To find a crystal with a band gap of 4.268 eV, within 0.200 eV, among 8 films with (110) faces that contain oxygen, we calculate the band gap of the candidates one by one, with PBEsol in Quantum ESPRESSO 7.5. Earlier calculations give the mean nearest-neighbour distance of each candidate, as listed below.

```
candidate	crystal structure	film	mean nearest-neighbour distance (Å)
HfTiO4(110)	Pmc2_1	3.6 Å	1.8682
PbO2(110)	rutile	3.5 Å	2.1495
ZnCdO2(110)	P4/mmm	4.5 Å	2.1386
Ba2YNbO6(110)	Fm-3m	5.9 Å	2.1053
ScPO4(110)	I4_1/amd	9.3 Å	1.6439
Zn2GeO4(110)	I-42d	5.0 Å	1.7986
TiO2(110)	I4_1/amd	6.7 Å	1.8419
Zn2CdO3(110)	I4/mmm	4.5 Å	2.1144
```

In earlier results for films with (110) faces that contain oxygen, the mean nearest-neighbour distance and the band gap mostly move in opposite directions: a larger mean nearest-neighbour distance tends to come with a smaller band gap. This informs which candidate we take.

1. The first candidate is HfTiO4(110), and its band gap comes out as 3.861 eV.
2. We are below the target, so we move to a smaller mean nearest-neighbour distance and take TiO2(110) (1.8419 Å). The result is 2.233 eV.
3. Contrary to the rule of thumb, TiO2(110) took us further from the target. The mean nearest-neighbour distance alone does not decide the outcome, and we carry on. Since the value is too low, we pick a candidate with a smaller mean nearest-neighbour distance. That is ScPO4(110), at 1.6439 Å, which yields 4.285 eV.

The calculation for ScPO4(110) gives 4.285 eV, close enough to 4.268 eV, and we stop after three runs.